You want to know what pressure brings the lattice parameter a of Fe2BiP (P-6m2) to 3.2123 Å, give or take 0.0060 Å. I find out with CHGNet 0.3.0 in the chgnet package. The available runs cover 0, 2.5, 5 and 7.5 GPa, with nothing in between.

The first result, at 0 GPa, is 3.3338 Å.

The value so far is too high. Since pressure usually shortens the lattice parameters, I move to 5 GPa, which gives 3.2566 Å.

The linear estimate from the last two runs puts the target at about 7.9 GPa. At 7.5 GPa, the closest setting I can use, the value is 3.2145 Å.

That result is close enough to 3.2123 Å, and the search ends after three runs.